**Searching crystals of three elements for a given band gap**

Among 11 crystals of three elements, I looked for one with a band gap of 2.59 eV, within 0.07 eV, calculating one at a time with LDA (VWN) in FLEUR MaX-R8.1. Before these calculations, I relaxed the structures with HSE06.

Here are the known values of the mean atomic mass for all the candidates.

| candidate | structure | mean atomic mass (u) |
|---|---|---|
| ScInS2 | R3m | 55.97 |
| SrSnO3 | cubic perovskite | 50.87 |
| Sc2InN3 | I4/mmm | 41.13 |
| Mg5ZnTe6 | P-31m | 79.38 |
| CdHgS2 | R3m | 94.28 |
| ScVO4 | I4_1/amd | 26.65 |
| KNbO3 | P4mm | 36.00 |
| NaNbO3 | cubic perovskite | 32.78 |
| SrTiO3 | cubic perovskite | 36.70 |
| SrCu2O2 | I4_1/amd | 49.34 |
| Pb2SeS | P4/mmm | 131.36 |

The guide here was a trend from earlier results for crystals of three elements, in which a higher mean atomic mass mostly comes with a smaller band gap. Starting with SrCu2O2, I got a band gap of 1.80 eV. Since the result was too low, I moved to a crystal with a lower mean atomic mass, NaNbO3 (32.78 u), and got 1.63 eV. For NaNbO3 the result went the opposite way from what the mean atomic mass suggested, so the mean atomic mass is not the only factor. To bring the value up, I chose ScVO4, with a lower mean atomic mass of 26.65 u, and it gave 2.61 eV. That matches the target of 2.59 eV, so the search among the crystals ended here after three runs.